## Finding the thickness of a film with (001) faces at which Na2SO4 (Fddd) has the wanted minimum direct gap

For Na2SO4 (Fddd), the task is to tune the thickness of a film with (001) faces until the minimum direct gap is 4.95 eV, within 0.01 eV. Each setting is calculated with PBEsol in GPAW 26.7.0. The available settings are 6.2, 9.3, 12.3 and 15.4 Å, and any answer must come from this list.

At 6.2 Å, the starting point, the result is 4.83 eV. The first run already used the setting at the end of the range, and its value came out too low. Only settings on one side remain, so the next run used 9.3 Å, which gave 4.88 eV. The direction was right, but the step was too short. At 12.3 Å, further along, the result is 4.93 eV. The change went the right way but fell short. Moving on to 15.4 Å gives 4.95 eV. That meets the target of 4.95 eV within the tolerance, which ends the search after four runs.